Aim of this series: the pressure giving ScAlN2 (P4/mmm) a band gap of 2.22 eV within 0.01 eV, found from runs with GLLB-SC in GPAW. Structures used here came from an earlier relaxation with PBE. Only the settings 0, 3, 6 and 9 GPa were available for runs.

The series began at 0 GPa, with a result of 2.33 eV. The first run had used a setting at one end of the range, and its result was too high. Only settings on one side were left, so 6 GPa came next. It gave 2.25 eV. From a straight line through the last two points, the target lay at about 8.2 GPa. At 9 GPa, the nearest available setting, the result was 2.22 eV. This result was close enough to the target of 2.22 eV, within the tolerance, and the search was finished.